My question here is which of 16 films with (010) faces reaches an ionisation energy of 5.325 eV, with a tolerance of 0.100 eV. I answered it by calculating candidates one after another with HSE06 in VASP 6.6.1. Before these calculations, I relaxed the structures with a different method, PBEsol. Earlier calculations provide the band gap of every candidate, and I collect them here.

```
candidate        crystal structure                     film  band gap (eV)
AgBiO2(010)                   C2/m                    3.5 Å            3.1
Ru2Te3Se(010)                    –  13 Å, Se at the surface            0.8
Cu2SnS3(010)                    Cc                    5.7 Å            0.8
CaH2(010)                     Pnma                    5.3 Å            3.9
In3As2P(010)                  Imm2                   19.2 Å            1.3
Al2InP3(010)                  Imm2                   11.9 Å            1.8
Ga3SbAsP(010)                 Imm2                    4.1 Å            1.6
GeSn4Te2S3(010)                R3m                    8.3 Å            1.2
Ge3TeSeS(010)                   Cm                    7.9 Å            1.2
GeSnTeSe(010)                   Cm                   10.4 Å            0.8
RbHfAgTe3(010)              P2_1/m                   12.5 Å            1.6
Mg5Se2S3(010)                   Cm                    8.2 Å            4.0
Mg3ZnO4(010)                  C2/m                    6.0 Å            3.0
Si2N2O(010)                 Cmc2_1                    8.3 Å            4.5
InBr(010)                     Cmcm                   18.1 Å            1.4
HfTiO4(010)                     Pc                    4.7 Å            5.5
```

Among films with (010) faces, a larger band gap has mostly gone together with a higher ionisation energy in earlier results, and I let this guide my choice.

For Mg5Se2S3(010), the first candidate, I obtain 6.967 eV. Too high. The next choice is therefore Al2InP3(010), with a smaller band gap of 1.8 eV. Its result is 5.997 eV. Since the value exceeds the target, the next candidate should have a smaller band gap. I chose Ru2Te3Se(010) (0.8 eV) and obtained 5.321 eV. This is the crystal I was looking for, so the search ends here, after three runs.